## Locating the strain along [1-100] under uniaxial stress at which Ga4SeS3 (P3m1) reaches the wanted minimum direct gap

Goal: find the strain along [1-100] under uniaxial stress at which the minimum direct gap of Ga4SeS3 (P3m1) reaches 2.27 eV, within 0.02 eV. We run HSE06@PBE calculations in GPAW 26.7.0. Before these calculations, another method, PBE+D3(BJ), relaxes the crystal structures. We can run the calculations only at -2.4, -1.2, 0, +1.2 and +2.4 %.

Starting point +1.2 %. Result: 2.03 eV.

Too low so far, and the direction is unclear from a single run. We add a run at 0 %: 2.15 eV.

Drawing a straight line through the last two points puts the target near -1.2 %. At -1.2 %, the nearest option, we obtain 2.26 eV.

That lies close enough to 2.27 eV, and the search ends after three runs.